Calculations with PBEsol in VASP are used to find the pressure at which the density of GaAlN2 (P3m1) comes to 4.740 g/cm³, within 0.009 g/cm³. The available runs cover 0, 2.5, 5 and 7.5 GPa and nothing in between.

At 2.5 GPa, the first calculation yields 4.803 g/cm³. So far the result is too high, and pressure raises the density. That points the search toward 0 GPa, where the value becomes 4.744 g/cm³. The value meets the target of 4.740 g/cm³ within the tolerance. The search is complete after two runs.